We require the thickness of a film with (11-20) faces that brings the minimum direct gap of Ca2Zn2SeS3 (P3m1) to 2.89 eV (tolerance 0.02 eV). Runs were made with VASP at the r2SCAN level. All structures were first relaxed at the PBE level. The settings that can be calculated are 4.2, 6.3, 8.3 and 10.4 Å. Values in between cannot be run.

We began at 10.4 Å, which gives 2.74 eV. The initial run was made at a limit of the range, and its value is below the target. With only one side left to explore, the next run is 8.3 Å. The result is 2.85 eV. The change was in the right direction but insufficient, so we went on to 4.2 Å, which gives 3.17 eV. The target lies between the results at 4.2 Å and 8.3 Å, so the next run was at 6.3 Å, between them. It gives 2.89 eV. This is within tolerance of the target, so the search ends after four runs.

All calculations referred to above are set out below in the order performed.

```
thickness (Å)  minimum direct gap (eV)
10.4                              2.74
8.3                               2.85
4.2                               3.17
6.3                               2.89
```